**A screen of crystals of three elements by maximum zone-centre phonon frequency without LO shift**

The target is a maximum zone-centre phonon frequency without LO shift of 197.6 cm⁻¹, within 20.0 cm⁻¹. There are 9 crystals of three elements to choose from. Candidates are calculated one by one, using SevenNet-0 in SevenNet.

No calculation is needed for the mean atomic mass. It is known for every candidate, as listed.

| candidate | mean atomic mass (u) |
|---|---|
| SiCO4 (P6_3) | 17.35 |
| Ta5NbC6 (P-6) | 89.14 |
| Si8Ge5C (R3m) | 42.85 |
| NiCu2Sn (Amm2) | 76.12 |
| CrMoC2 (P-3m1) | 42.99 |
| Zr2TeN (P4/mmm) | 81.01 |
| InAlSb2 (P3m1) | 96.33 |
| Hf3NbAl12 (Im-3m) | 59.51 |
| ErHgSn (half-Heusler) | 162.19 |

Earlier results cover crystals of three elements. In them, the maximum zone-centre phonon frequency without LO shift is mostly lower where the mean atomic mass is higher. This helps decide which candidate to try.

The first candidate is SiCO4. Its maximum zone-centre phonon frequency without LO shift comes out at 1271.6 cm⁻¹. The value is too high. The next crystal, ErHgSn, has a higher mean atomic mass: 162.19 u. It gives 118.5 cm⁻¹. The value is too low. The next crystal, Ta5NbC6, has a lower mean atomic mass: 89.14 u. It gives 745.7 cm⁻¹. The result is above the target. A crystal with a higher mean atomic mass is needed. InAlSb2 has a mean atomic mass of 96.33 u, and it gives 273.8 cm⁻¹. Consider where the search now stands. Judging by the results and the search rule, the wanted mean atomic mass lies between 96.33 u and 162.19 u. Every candidate still untried falls outside this interval. The best result so far is that of InAlSb2. It reached 273.8 cm⁻¹. The search therefore closes without a match.